Finding the biaxial strain in the (0001) plane at which LaYAlGaO6 (R3) reaches a given strain normal to the plane

We seek the biaxial strain in the (0001) plane at which LaYAlGaO6 (R3) has a strain normal to the plane of -0.9 %, to within 0.2 %. The strain normal to the plane is calculated with SevenNet-0+D3(BJ) using SevenNet. Consider only -3, -1.5, +1.5 and +3 %, since runs at any other setting are not possible here.

A first calculation at +3 % gives -1.8 %. The current result is too low. It is known that a crystal that is stretched in a plane usually gets thinner across it. The search therefore moves to -1.5 %, which gives 1.1 %. From the last two runs, a linear estimate gives +1.6 %. The run at the nearest setting, +1.5 %, yields -1.0 %. The value is accepted. In total, three runs were made.